Which strain along [111] under uniaxial stress brings the mean nearest-neighbour distance of Ga3AlN4 (P-43m) to a set value?

We look for the strain along [111] under uniaxial stress that brings the mean nearest-neighbour distance of Ga3AlN4 (P-43m) to 1.916 Å, with a tolerance of 0.001 Å. Each run uses rSCAN in GPAW 26.7.0. Only the settings -1, -0.5, 0, +0.5 and +1 % are available for runs.

The first run, at 0 %, gives 1.920 Å.

So far the result is too high. We know that stretching a crystal usually moves its atoms apart. This tells us which side to search, and the next run uses -0.5 %, which gives 1.916 Å. With this result the search is complete.